## Screening of films that contain hydrogen by ionisation energy

Of 10 films that contain hydrogen, the one whose ionisation energy equals 8.2 eV to within 0.1 eV is to be identified. Calculations are done singly, with HSE06@PBE using GPAW. The geometries were not relaxed in these calculations but taken from an earlier relaxation with PBEsol.

From previous calculations, the following values of the band gap are known for the candidates.

| candidate | crystal structure | film | band gap (eV) |
|---|---|---|---|
| NaHO(010) | P2_1/m | 5.1 Å | 4.11 |
| K2MgH2F2(001) | I4/mmm | 6.6 Å | 4.35 |
| BaHCl(100) | P4/nmm | 6.5 Å | 4.16 |
| Si3GeH(010) | – | 13 Å, H-capped, H at the surface | 1.15 |
| Rb2CaH4(001) | I4/mmm | 21.9 Å | 4.16 |
| Na2LiH3S3(100) | – | 11 Å, Li at the surface | 4.22 |
| NaH(001) | rock salt | 12.0 Å | 4.11 |
| AlHO2(001) | Pa-3 | 7.1 Å | 5.78 |
| Si3H(0001) | – | 10 Å, H-capped, H at the surface | 1.49 |
| K2PtH4(100) | I4/mmm | 14.2 Å | 3.65 |

Earlier results for films that contain hydrogen show that those with a larger band gap mostly have a higher ionisation energy. This trend guides the choice of candidates here.

1. Starting with Si3GeH(010), the result was 4.7 eV.
2. As the value is too low, the search moved to a larger band gap, choosing AlHO2(001) (5.78 eV). The calculation gave 8.2 eV.

This identifies the crystal in question, and no further candidates were examined.